### In-plane stress of MgZnSe2 (P3m1) as a function of biaxial strain in the (0001) plane

Which biaxial strain in the (0001) plane gives MgZnSe2 (P3m1) an in-plane stress of 1.198 GPa, within 0.100 GPa? Runs with PET-MAD-S 1.6 in UPET 0.3.1 settle it. The available settings are -1.6, -0.8, +0.8 and +1.6 %, and no others can be run.

First run: −0.8 %, result −0.811 GPa. So far the result is too low. Because more stretching needs more tensile stress, the search moves to +0.8 %, which gives 0.774 GPa. By a straight line through the last two points, the target lies at about +1.23 %. +1.6 % is the nearest setting and gives 1.505 GPa. No setting meets the target. +0.8 % and +1.6 % are neighbours, and the target lies between their results, but neither is within the tolerance. The closest is +1.6 %, with 1.505 GPa. A straight line between the two results reaches 1.198 GPa at about +1.26 %.